**Finding the share of N replaced by As that gives GaIn3N4 (Pm) a chosen density**

The aim is to find the share of N replaced by As at which GaIn3N4 (Pm) has a density of 6.78 g/cm³, within 0.06 g/cm³. The runs were made with PBEsol in VASP. Runs are possible at 0, 25, 50, 87.5 and 100 %, and not at any setting in between.

Starting at 50 %, the calculation gives 6.21 g/cm³.

This is too low. With only one run, the direction is not yet known, so a second run is made at 100 %. It gives 5.54 g/cm³.

Following a straight line through the last two runs, the target lies near 7 %. The next run uses 0 %, the nearest setting, and gives 6.79 g/cm³.

The target, 6.78 g/cm³, is reached within the tolerance, so the search ends.